Which of 13 crystals that contain aluminium has a band gap of 1.04 eV, within 0.10 eV? The candidates were calculated one at a time with r2SCAN in the unnamed code to answer this. The following table gathers the mean nearest-neighbour distance of the candidates, taken from earlier calculations.

```json
[
  {"candidate": "AlGa2N3", "structure": "R3", "mean nearest-neighbour distance (Å)": 1.912},
  {"candidate": "Al2CdSe4", "structure": "I-4", "mean nearest-neighbour distance (Å)": 2.437},
  {"candidate": "TaAl3Ag2", "structure": "P4mm", "mean nearest-neighbour distance (Å)": 2.808},
  {"candidate": "Al8Cu2AgAu", "structure": "C222", "mean nearest-neighbour distance (Å)": 2.568},
  {"candidate": "Al2GaInP4", "structure": "Pm", "mean nearest-neighbour distance (Å)": 2.384},
  {"candidate": "Ba2NbAlO6", "structure": "P4/mmm", "mean nearest-neighbour distance (Å)": 2.134},
  {"candidate": "Al2Re", "structure": "P6_3/mmc", "mean nearest-neighbour distance (Å)": 2.537},
  {"candidate": "Al2GaInO6", "structure": "P-6m2", "mean nearest-neighbour distance (Å)": 1.970},
  {"candidate": "SrAl2Ge2O8", "structure": "P-3", "mean nearest-neighbour distance (Å)": 1.796},
  {"candidate": "AlBiO3", "structure": "R-3", "mean nearest-neighbour distance (Å)": 1.933},
  {"candidate": "Al2GaB2As5", "structure": "Imm2", "mean nearest-neighbour distance (Å)": 2.288},
  {"candidate": "Ga3AlAs4", "structure": "P3m1", "mean nearest-neighbour distance (Å)": 2.452},
  {"candidate": "Al7Si", "structure": "P4/mmm", "mean nearest-neighbour distance (Å)": 2.789}
]
```

Since earlier results for crystals that contain aluminium mostly pair a larger mean nearest-neighbour distance with a smaller band gap, candidates were chosen with this in mind. The first candidate is AlBiO3, whose band gap comes out as 3.46 eV. To bring the value down, the search moves to a larger mean nearest-neighbour distance and takes Ga3AlAs4 (2.452 Å), which gives 1.10 eV. This is the crystal the search was looking for, so no further candidates were examined.